Finding the share of Cd replaced by Hg at which Cd4TeSeS2 (Amm2) reaches a given Poisson's ratio

In this example, the share of Cd replaced by Hg is sought at which the Poisson's ratio of Cd4TeSeS2 (Amm2) reaches 0.317, within 0.005. The question is answered by calculations with Stillinger-Weber in LAMMPS. The choice of settings is limited, since a run can be set up only at 0, 25, 50, 75 and 100 %.

First, the calculation is run at 0 %, giving 0.257. A value that is too low was found at the first setting, which lies at the edge of the available range. All remaining candidates are on one side of it. 25 % is therefore chosen, and the result is 0.282.

If a straight line is drawn through the last two results, the target is reached at about 60 %. The run is made at the nearest available setting, 50 %, and gives 0.304. A linear estimate from the last two runs puts the target at about 65 %. Since the nearest setting that can be used is 75 %, the next run is made there. It gives 0.327. No available setting gives a result within the tolerance. The target, 0.317, falls between the results of 50 % and 75 %, which are adjacent settings. Of these, 75 % comes closest, with 0.327. If a straight line is drawn between the two results, it meets the target at roughly 64 %.

All runs described above are listed in the table below, in the order in which they were made.

```
share replaced (%)  Poisson's ratio
0                             0.257
25                            0.282
50                            0.304
75                            0.327
```